The question for MnPt3 (Cu3Au type) is this: at which pressure does its volume per atom come to 14.393 Å³, within 0.030 Å³? Calculations with PBEsol in GPAW will tell us. The calculations, however, can be carried out only at 0, 3, 6 and 12 GPa, so any answer has to come from among these settings.

We begin at 12 GPa, where the calculation yields 13.941 Å³. To correct a value that is too low, we use the fact that pressure lowers the volume per atom. It points to 6 GPa as the next setting, for which we find 14.230 Å³. A straight line through the last two runs reaches the target at about 2.6 GPa. The nearest available setting is 3 GPa, which gives 14.388 Å³. Since this is within the tolerance of the target, the search ends at this point.